Selecting from crystals of space group Cmmm that contain oxygen by density

This section searches 9 crystals of space group Cmmm that contain oxygen for a density of 7.517 g/cm³, within 0.100 g/cm³. Each candidate is calculated in turn with r2SCAN in VASP.

For every candidate, the mean atomic mass is already known. It is given in the table below.

| candidate | mean atomic mass (u) |
|---|---|
| Sr3HfPb2O9 | 66.6 |
| LiTa2AgO6 | 57.3 |
| SiGe3O8 | 31.2 |
| Y3NbO7 | 42.9 |
| TaFeO4 | 50.1 |
| Si3SnO8 | 27.6 |
| ZnCdO2 | 52.4 |
| YTaO4 | 55.6 |
| HfWO4 | 71.1 |

The choice of candidates is guided by earlier results. For crystals of space group Cmmm that contain oxygen, those with a higher mean atomic mass mostly have a higher density.

The first run is for SiGe3O8. It gives 5.787 g/cm³. Too low a value calls for a higher mean atomic mass. The next candidate is TaFeO4, at 50.1 u. The result is 7.460 g/cm³. The target of 7.517 g/cm³ is reached within the tolerance. This crystal is the answer, found after two runs.